Here is how I found the share of O replaced by Se at which CaO (rock salt) has a transverse speed of sound of 3.207 km/s, to within 0.090 km/s. All runs were done with PBEsol in Quantum ESPRESSO. Bear in mind that the calculations can be set up at 0, 25, 75 and 100 % and at no other settings.

The first setting was 25 %, with a result of 4.072 km/s. This was above the target, but with only one run I could not tell which direction to take, so I tried 75 % next and got 3.237 km/s. Since this lies within the tolerance, the search was complete after two runs.